We searched 11 crystals of space group R-3m for a longitudinal speed of sound of 6.1 km/s (tolerance 0.2 km/s), calculating one candidate after another with PBEsol in Quantum ESPRESSO 7.5.

The table gives the mean nearest-neighbour distance of each candidate, taken from earlier calculations.

```
candidate  mean nearest-neighbour distance (Å)
YHf2B6                                   2.060
LiYS2                                    2.693
KScTe2                                   3.053
LiYSe2                                   2.802
Ti2AlB6                                  1.937
Sr2HN                                    2.622
LiYTe2                                   3.000
SrHfN2                                   2.337
Mg                                       3.169
NaScO2                                   2.199
GaAuO2                                   2.018
```

Going by earlier results for crystals of space group R-3m, candidates with a larger mean nearest-neighbour distance should mostly have a lower longitudinal speed of sound, so the choice is made on that basis.

For Ti2AlB6, the first candidate, the longitudinal speed of sound is 11.4 km/s. That is too high, so next is a crystal with a larger mean nearest-neighbour distance: LiYTe2, at 3.000 Å. It gives 3.5 km/s. A linear estimate from the last two points suggests a mean nearest-neighbour distance near 2.650 Å. The closest remaining candidate is Sr2HN, at 2.622 Å, giving 4.6 km/s. The last two results, taken on a straight line, point to a mean nearest-neighbour distance near 2.107 Å. Next is YHf2B6, closest at 2.060 Å. It gives 7.7 km/s. Linearly, the target should lie at a mean nearest-neighbour distance of about 2.350 Å. The nearest remaining crystal is SrHfN2 (2.337 Å), which gives 6.2 km/s. So this is the one, and the search is complete after five runs.